To find the biaxial strain in the (0001) plane at which AlGaIn2O6 (P-6m2) attains a minimum direct gap of 2.51 eV, within 0.02 eV, we performed a series of LDA calculations with GPAW. Since runs are possible only at -4.5, -3, -1.5 and 0 %, the answer is restricted to these values.

The first calculation, at 0 %, gives 2.24 eV.

The opening run used an extreme setting and fell short of the target. This left settings on only one side to test, so -3 % was tried next and yielded 2.50 eV. This value lies within the tolerance, so the search was complete after two runs.